Runs with MACE-MPA-0 in MACE are used to find the biaxial strain in the (0001) plane that brings the density of AlP (wurtzite) to 2.246 g/cm³, within 0.005 g/cm³. The choice is limited to -1, 0, +1 and +2 %, since runs are possible only there.

The first result, at 0 %, is 2.314 g/cm³. So far the result is too high, and stretching a crystal usually lowers its density. The search therefore continues with +2 %, giving 2.249 g/cm³. This is within the tolerance, so the search ends after two runs.